## Adjusting the lattice parameter c of ZnHgSeS (P3m1) by varying the pressure

Our question concerns ZnHgSeS (P3m1): for which pressure is its lattice parameter c equal to 6.6478 Å, within a tolerance of 0.0020 Å? We answer it by calculation, using UPET 0.3.1 with PET-OMAD-S. The available settings are limited to 0, 0.5, 1 and 1.5 GPa, and the answer must be sought among these.

To begin with, we try 0 GPa, and the result is 6.6772 Å. The value so far is too high. We know that pressure usually shortens the lattice parameters, so the next setting to try is 0.5 GPa. It gives 6.6625 Å. A linear estimate from the last two runs places the target near 1.00 GPa. The closest setting we can use is 1 GPa, and there the result is 6.6484 Å. Since this value is close enough to the target of 6.6478 Å, the search is complete. It took three runs.